### Finding the number of layers at which WSeS (R3m) reaches a target band gap

The goal is a band gap of 1.8 eV for WSeS (R3m), within 0.1 eV, by adjusting the number of layers. The runs below were done with WC in SIESTA. All structures used here come from an earlier relaxation with PBE+D3(BJ). The set of settings is fixed at 1, 2, 3 and 4 layers, and runs outside that set are not possible.

At 2 layers the result is 1.1 eV. The value is below the target. With only one point the direction is unknown, so I tried 1 layer next, which gives 1.9 eV. That falls within the tolerance around the target, which ends the search.